Let's find which of 14 crystals that contain chlorine reaches a mean nearest-neighbour distance of 2.838 Å, within 0.050 Å. The mean nearest-neighbour distance of each candidate comes from PET-MAD-S 1.6 in UPET 0.3.1, one at a time. For each candidate the mean atomic mass is already available, as listed below.

```
candidate           mean atomic mass (u)
Ba4H3Cl4F (I-42m)                  59.43
Cs3Ag2Cl5 (P4/mmm)                 79.17
K4TaGaCl12 (R-3m)                  46.25
Li3BrCl2 (Immm)                    28.60
CsScBrCl2 (P4/mmm)                 65.73
CaPb2Cl6 (I4/mmm)                  74.13
CuBiCl4 (R-3m)                     69.05
Cs2Rb2PCl (R-3m)                   83.86
Cu2ClF (P4/mmm)                    45.38
Y2Cl3F3 (P-6m2)                    42.64
CaCl2 (Pnnm)                       36.99
NaBCl4 (Cmcm)                      29.27
Li2NCl (P-6m2)                     15.83
Cs2LaTlCl6 (Fm-3m)                 82.18
```

For crystals that contain chlorine, the mean atomic mass and the mean nearest-neighbour distance have mostly risen together in earlier results: a higher mean atomic mass, a larger mean nearest-neighbour distance. That tells us where to look next.

Let's begin with Cs2Rb2PCl. Its mean nearest-neighbour distance is 3.442 Å. Too high. We go to a lower mean atomic mass and take K4TaGaCl12, whose mean atomic mass is 46.25 u. That gives 2.542 Å. Using a straight line through the two latest results, we'd want a mean atomic mass of about 58.62 u. Among those left, Ba4H3Cl4F is nearest at 59.43 u, and its result is 2.844 Å. So this crystal is the match, and the search ends after three runs.